### Screening crystals of three elements for a crystal with a given minimum direct gap

We search 13 crystals of three elements for a minimum direct gap of 1.245 eV, within 0.100 eV, running BLYP in Quantum ESPRESSO for one candidate at a time. All structures used here come from a prior relaxation with r2SCAN.

The table below gives the known mean atomic mass of every candidate.

| candidate | structure | mean atomic mass (u) |
|---|---|---|
| ScNiSb | half-Heusler | 75.14 |
| AlInAs2 | R3m | 72.91 |
| CdPbSe2 | P3m1 | 119.39 |
| Mg4CdO5 | I-4m2 | 28.96 |
| GaAlN2 | P3m1 | 31.18 |
| InAlSb2 | R3m | 96.33 |
| Ge2SiN4 | P2_1/m | 32.77 |
| NaSbF6 | Fm-3m | 32.34 |
| HgPbS2 | P3m1 | 117.98 |
| Sc5InN6 | C2/m | 35.30 |
| CrMoO6 | Amm2 | 30.49 |
| GaAlN2 | I-42d | 31.18 |
| Zr2Si3C5 | P3m1 | 32.68 |

Earlier results for crystals of three elements show that those with a higher mean atomic mass mostly have a smaller minimum direct gap. We use this to guide the choice. First up is InAlSb2, which gives 0.223 eV. That's too low, so next is a crystal with a lower mean atomic mass: ScNiSb, at 75.14 u. It gives 1.217 eV. The result is close enough to 1.245 eV, so we have found the crystal we were after.